Using PBEsol in SIESTA, we determine the share of S replaced by Se at which LaS (rock salt) attains a mean nearest-neighbour distance of 3.02 Å, to within 0.01 Å. We compute this quantity only at 0, 25, 50, 75 and 100 %.

Starting at 0 %, we obtain a value of 2.91 Å.

Because the first run sits at an extreme setting and its value falls short of the target, every remaining candidate lies on one side. The next run uses 25 % and yields 2.94 Å.

A straight line through the last two runs reaches the target at about 92 %. The nearest available setting, 100 %, gives 3.03 Å.

This run satisfies the tolerance and completes the search.